# A target minimum direct gap: choosing among crystals of two elements

Suppose we need a minimum direct gap of 2.4 eV, within 0.3 eV, and have 9 crystals of two elements to choose from. Using r2SCAN in GPAW 26.7.0, we calculate the minimum direct gap of one candidate after another. Before these calculations, the structures had been relaxed with a different method, PBE.

Each candidate's mean atomic mass is already available:

| candidate | structure | mean atomic mass (u) |
|---|---|---|
| MgTe | P6_422 | 76 |
| Y2O3 | P-3m1 | 45 |
| BN | zinc blende | 12 |
| LiF | rock salt | 13 |
| SrH2 | fluorite | 30 |
| GeO2 | Fd-3m | 35 |
| Cs2O | R-3m | 94 |
| SnO2 | P3_221 | 50 |
| Rb3Bi | P6_3/mmc | 116 |

Earlier results show a rule for crystals of two elements: if the mean atomic mass is higher, the minimum direct gap is mostly smaller. The choice follows this rule.

We start with SrH2. Its minimum direct gap comes out as 3.3 eV.

The result is above the target, so we move to a higher mean atomic mass. The crystal GeO2, at 35 u, gives 3.3 eV.

Since the value is too high, the next candidate has a higher mean atomic mass: Y2O3 with 45 u, giving 5.1 eV.

Y2O3 does not follow the rule of thumb, since its result is further from the target. So mean atomic mass is only a rough guide, and the search continues. To come down, we choose MgTe, whose mean atomic mass is higher, at 76 u. Its result is 2.4 eV.

This crystal meets the target within the tolerance, and the search ends after four runs.